We run Quantum ESPRESSO with PBE on InAgO2 (R-3m) and change the share of In replaced by Bi until the volume per atom lands on 16.4 Å³, within 0.2 Å³. The runs are limited to 0, 33.3, 66.7 and 100 %, and nothing in between.

At 0 %, our first calculation gives 15.3 Å³. Starting at an end of the range, we get a value that is too low. That leaves one direction to search in. 66.7 % comes next and gives 17.6 Å³. If we draw a straight line through the last two points, it reaches the target near 32 %. We run the closest available setting, 33.3 %, and get 16.4 Å³. We are within the tolerance now, so we can stop. In total it takes three runs.